For AlGaIn2O6 (Cm), the volume per atom depends on the biaxial strain in the (001) plane. We look for the setting that gives 12.06 Å³, within 0.03 Å³, using PBEsol in VASP. The choice is restricted. Runs are possible at 0, +1.5, +3 and +4.5 %, and not at values in between.

We start at +1.5 %. The result is 11.85 Å³. Here the result is too low. Since stretching a crystal usually gives it more volume, we can tell where to look rather than guess. The next run uses +3 %, and it yields 12.06 Å³. That value is near enough to the target, so we stop after two runs.